Which of 13 films with (11-20) faces that contain tellurium has an electron affinity of 2.98 eV, within 0.04 eV? To find out, I calculated the electron affinity for one candidate at a time. I used HSE06 in VASP 6.6.1. These calculations start from structures that had already been relaxed with PBEsol. Earlier calculations provide the band gap of all candidates. These values are listed below.

<table>
<tr><th>candidate</th><th>crystal structure</th><th>film</th><th>band gap (eV)</th></tr>
<tr><td>HgTe(11-20)</td><td>wurtzite</td><td>6.9 Å</td><td>1.80</td></tr>
<tr><td>MgHgTeSe(11-20)</td><td>R3m</td><td>11.1 Å</td><td>1.72</td></tr>
<tr><td>CdPbTe2(11-20)</td><td>R-3m</td><td>8.8 Å</td><td>1.12</td></tr>
<tr><td>Ge2TeS(11-20)</td><td>R3m</td><td>6.0 Å</td><td>0.86</td></tr>
<tr><td>ZnHgTeSe(11-20)</td><td>P3m1</td><td>8.6 Å</td><td>1.92</td></tr>
<tr><td>Mg3Te2S(11-20)</td><td>P-3m1</td><td>10.0 Å</td><td>1.20</td></tr>
<tr><td>ScInTeS(11-20)</td><td>–</td><td>7 Å, Te at the surface</td><td>1.40</td></tr>
<tr><td>MgZnHgTe3(11-20)</td><td>P3m1</td><td>11.2 Å</td><td>2.02</td></tr>
<tr><td>MgCdTeS(11-20)</td><td>R3m</td><td>8.6 Å</td><td>2.77</td></tr>
<tr><td>Ge4SnTe2S3(11-20)</td><td>R3m</td><td>4.0 Å</td><td>1.64</td></tr>
<tr><td>MgTe(11-20)</td><td>–</td><td>9 Å, Te at the surface</td><td>3.51</td></tr>
<tr><td>Cd3TeSeS(11-20)</td><td>P3m1</td><td>8.7 Å</td><td>2.28</td></tr>
<tr><td>MnCdTe2(11-20)</td><td>P3m1</td><td>4.5 Å</td><td>2.54</td></tr>
</table>

We use a trend to guide the search. For films with (11-20) faces that contain tellurium, earlier results link a larger band gap to a smaller electron affinity in most cases.

1. First, MgCdTeS(11-20) is calculated. The result is 3.58 eV.
2. The value lies above the target. A crystal with a larger band gap is therefore next. This is MgTe(11-20), at 3.51 eV. The result is 2.98 eV.

The search ends with MgTe(11-20). Its value of 2.98 eV meets the target.